The goal is a minimum direct gap of 0.65 eV for SiGe (Pm), within 0.01 eV. The setting varied is the strain along [001] under uniaxial stress. Calculations use r2SCAN in VASP. The calculations start from structures that had already been relaxed with PBEsol. Runs are possible only at the following settings: -3, -2, -1 and 0 %.

The search starts at -2 %. The result is 0.54 eV. This value is too low. A single run does not show which direction raises it. A second run is therefore made at -3 %. It gives 0.43 eV. The linear estimate through the two latest points is -1.0 %. Rounded to an available setting, this is -1 %. The calculation there gives 0.65 eV. The target of 0.65 eV is reached within the tolerance. The search stops after three runs.

Each run of the workflow has one row in the table below. The rows keep the order of the runs.

| strain (%) | minimum direct gap (eV) |
|---|---|
| -2 | 0.54 |
| -3 | 0.43 |
| -1 | 0.65 |